### Finding the pressure at which ScAs (rock salt) reaches a given maximum zone-centre phonon frequency without LO shift

The maximum zone-centre phonon frequency without LO shift of ScAs (rock salt) should reach 259.52 cm⁻¹, within 3.00 cm⁻¹. The pressure needed for this is found from PBE calculations in CP2K. Calculations are available only at the following settings: 0, 5, 10 and 15 GPa.

The first run, at 10 GPa, gives 280.68 cm⁻¹.
This is too high, and one run does not show which way to go. A second run at 5 GPa gives 258.89 cm⁻¹.
The result meets the target of 259.52 cm⁻¹ within the tolerance, so no further run is needed. The search took two runs.
Interpolation between the runs places exactly 259.52 cm⁻¹ at about 5.14 GPa.